We ask at which biaxial strain in the (001) plane the density of ZnHgSeS (Pmm2) reaches 6.733 g/cm³, within 0.010 g/cm³, and answer with PBEsol calculations in VASP 6.6.1. We restrict the search to -3, -1.5, 0, +1.5 and +3 %, since these are the only settings at which a run is possible.

A first calculation at 0 % gives 6.580 g/cm³.

The value so far is too low. Since stretching a crystal usually lowers its density, we move to -3 %, which gives 6.726 g/cm³. With this value inside the tolerance, the search is complete after two runs.